The task is to tune the pressure for Al2Cd4AgIr (R3m) until its density is 8.09 g/cm³, give or take 0.10 g/cm³. Each run is a PBE calculation in SIESTA. Runs are possible only at 0, 5, 10, 15 and 20 GPa.

The search begins at 15 GPa, where the value is 10.19 g/cm³.

We try 5 GPa next, because the value is too high and pressure raises the density. The run gives 8.72 g/cm³.

The linear estimate from the last two runs is about 0.7 GPa. We take 0 GPa, the closest available setting. The result is 8.13 g/cm³.

This is within the tolerance. The search ends after three runs.

Below are all the runs from above. They appear in the order in which they were made.

```
pressure (GPa)  density (g/cm³)
15                        10.19
5                          8.72
0                          8.13
```